## Mo2P3F3 (Cmmm): pressure required for a specified density

The task is to find the pressure at which the density of Mo2P3F3 (Cmmm) reaches 3.56 g/cm³, within 0.01 g/cm³. Each run is an r2SCAN calculation in the unnamed plane-wave code. The set of permitted settings is limited to 0, 1.5, 3 and 6 GPa.

The first run, at 6 GPa, gives 3.69 g/cm³. The current value is too high. Since pressure raises the density, the next run uses 3 GPa, which gives 3.60 g/cm³. From the last two runs, a linear estimate places the target at about 1.7 GPa. At 1.5 GPa, the nearest setting available, the result is 3.56 g/cm³. This value is close enough to the target, and the search stops here.

The table below lists all runs described above, in the order in which they were made.

```
pressure (GPa)  density (g/cm³)
6                          3.69
3                          3.60
1.5                        3.56
```